There are 11 films that contain tungsten to choose from. We look for one with a surface energy of 1.04 J/m², within 0.09 J/m². The surface energy is calculated with LDA in GPAW 26.7.0, one candidate at a time.

The mean nearest-neighbour distance of each candidate was calculated earlier. The next table gives these values.

| candidate | crystal structure | film | mean nearest-neighbour distance (Å) |
|---|---|---|---|
| WN(11-20) | WC type | 7.1 Å | 2.1006 |
| W3Si4Ge2(100) | C2/m | 11.8 Å | 2.5090 |
| TaNbWC3(110) | I4mm | 4.4 Å | 2.0930 |
| Nb2W3Mo2(100) | C2/m | 9.9 Å | 2.6535 |
| TaNbW2O8(010) | Cmmm | 3.5 Å | 1.9400 |
| CuW(001) | Cmme | 8.0 Å | 2.4800 |
| HfWO4(001) | P2_1/c | 10.2 Å | 1.9248 |
| WMo(100) | Cmmm | 7.8 Å | 2.6202 |
| WMoSi4(100) | C2/m | 7.8 Å | 2.5136 |
| WSi2(110) | I4/mmm | 9.0 Å | 2.5078 |
| TiWC2(10-10) | R-3m | 5.2 Å | 1.9677 |

Among films that contain tungsten, a larger mean nearest-neighbour distance mostly goes with a higher surface energy. This is known from earlier results. It guides the choice of candidates. First comes W3Si4Ge2(100). The calculated surface energy is 2.60 J/m². The last result is too high. We therefore try WN(11-20), whose mean nearest-neighbour distance of 2.1006 Å is smaller. This gives 2.30 J/m². The result is above the target. The next candidate should have a smaller mean nearest-neighbour distance. We take TaNbW2O8(010), whose mean nearest-neighbour distance is 1.9400 Å. It gives 1.69 J/m². Too high. We move to a smaller mean nearest-neighbour distance and choose HfWO4(001) (1.9248 Å). The result is 1.07 J/m². This crystal meets the tolerance. The search ends after four runs.